A computational search of crystals that contain lead for a specified elastic constant C11

Using SevenNet-l3i5 in SevenNet, we calculate the elastic constant C11 of 13 crystals that contain lead in sequence until one reaches 240.97 GPa within 8.00 GPa.

Below, each candidate is given with its formation energy from prior calculations.

```
candidate  structure  formation energy (eV/atom)
Sr2GePbO6      Fm-3m                     −1.9029
GePb2C         P-4m2                      0.9610
CrPb2         P6_222                      0.4678
Pb2TeS        P4/mmm                     −0.4017
CdPbSe2          R3m                     −0.5073
GeSnPb2         P3m1                      0.1624
GePb2C           R3m                      0.9765
NbAlPb2O6      Fm-3m                     −2.0898
MgPbSeS       P4/mmm                     −0.7693
Ba2GePbO6     P4/mmm                     −1.8778
Sr2HfPbO6     P4/mmm                     −2.4876
SiSnPbC         P3m1                      0.5951
SiPb3O         Pm-3m                      0.0273
```

The choice of the next candidate follows a trend seen in earlier results for crystals that contain lead: a higher formation energy mostly accompanies a lower elastic constant C11. Starting with CrPb2, we obtain an elastic constant C11 of 56.05 GPa. To raise the result, the search moves to a lower formation energy with NbAlPb2O6 (−2.0898 eV/atom), which gives 253.17 GPa. A straight line through the last two results puts the target at a formation energy of about −1.9315 eV/atom. Of the remaining candidates, Sr2GePbO6 comes nearest (−1.9029 eV/atom) and gives 236.30 GPa. After three runs, this crystal is identified as the one sought.